## On the choice of biaxial strain in the (001) plane that gives ZrTiSiGe (Pm) a desired mean nearest-neighbour distance

Calculations with PBEsol in GPAW are used to determine the biaxial strain in the (001) plane at which ZrTiSiGe (Pm) attains a mean nearest-neighbour distance of 2.5980 Å, to within 0.0030 Å. Runs are possible at no settings other than -1.5, -0.75, 0, +0.75 and +1.5 %, so the question can be answered only to within the spacing of this set.

Starting at +1.5 %, one obtains 2.6030 Å. It is known that stretching a crystal usually moves its atoms apart. With the current value too high, this fixes the side on which the search must continue, and the run with 0 % returned 2.5762 Å. Since the target falls between the values found at 0 % and +1.5 %, we try +0.75 %, which lies between them, and obtain 2.5894 Å. Although the results for +0.75 % and +1.5 %, which are neighbours among the available settings, bracket 2.5980 Å, neither falls within the tolerance, and the search closes without success. The closer result belongs to +1.5 %, at 2.6030 Å, and a linear interpolation places the target at roughly +1.22 %.

A complete record of the runs, listed in the order of their execution, is given in the table below.

```
strain (%)  mean nearest-neighbour distance (Å)
1.5                                      2.6030
0                                        2.5762
0.75                                     2.5894
```